## The lattice parameter a of Ru3Mo2 (P3m1) as a function of the pressure

Our aim is a lattice parameter a of 2.7331 Å for Ru3Mo2 (P3m1), within 0.0020 Å, by choosing the pressure. We find the right setting through MACE-MPA-0 calculations done with MACE. The settings open to us are limited to 0, 4, 8 and 12 GPa, so only these can be considered.

Our starting point is 8 GPa. There the result is 2.7422 Å. We know that pressure usually shortens the lattice parameters. With the current value too high, this points to 12 GPa as the next setting, and the run there gives 2.7318 Å.

Since this falls within the tolerance, the search ends after two runs. By interpolation between the runs, the exact value 2.7331 Å corresponds to about 11.50 GPa.